It is to be determined at which biaxial strain in the plane normal to [110] the shortest interatomic distance of C (diamond) reaches 1.518 Å, within 0.009 Å. This is answered by calculations with r2SCAN in the unnamed plane-wave code. No setting other than -3, 0, +0.21, +1.45 and +2.46 % can be used in a run.

The search is started at +2.46 %, where 1.552 Å is found. So far the result is too high. It is known that stretching a crystal usually moves its atoms apart. The search is therefore moved to +1.45 %, and 1.548 Å is obtained. To continue the change that moved the value toward the target, the next run is placed at +0.21 %. The result is 1.543 Å. Moving on in the same direction, a run at 0 % is made, giving 1.542 Å. The value moved toward the target without reaching it. The setting is therefore advanced further, to -3 %, where 1.498 Å is obtained. The search is closed without a setting that meets the tolerance. For -3 % and 0 %, neighbouring settings, the results enclose the target of 1.518 Å, but both miss it by more than allowed. -3 % gives the closer result, 1.498 Å. From a linear fit through the two results, about -1.64 % is estimated for the target.